# Search over biaxial strain in the (001) plane for a chosen density of SiCN2 (Pmn2_1)

This search sought the biaxial strain in the (001) plane giving SiCN2 (Pmn2_1) a density of 2.949 g/cm³, within 0.004 g/cm³. All runs used MACE-MPA-0 with MACE. Runs were possible only at 0, +1, +2 and +3 %.

A first calculation at +2 % returned 2.920 g/cm³. The last value came out too low. As stretching a crystal usually lowers its density, the appropriate side was clear, and +1 % produced 2.949 g/cm³. This was close enough to 2.949 g/cm³ to end the search. In total it took two runs.